# Setting the volume per atom of Ga6Sb3As2P (Pm) by strain along [010] under uniaxial stress

The aim is to find the strain along [010] under uniaxial stress at which Ga6Sb3As2P (Pm) has a volume per atom of 25.08 Å³ to within 0.01 Å³, using PBEsol in VASP 6.6.1. Only -0.5, 0, +0.5 and +1 % can be used as settings for the runs.

At 0 % the result is 25.10 Å³. The value so far is too high. Since stretching a crystal usually gives it more volume, the next run uses -0.5 %, which gives 25.04 Å³. The search ends without a match. The results for -0.5 % and 0 %, which are neighbours, bracket 25.08 Å³, yet both fall outside the tolerance. 0 % comes closest with 25.10 Å³. Linear interpolation puts the target at about -0.17 %.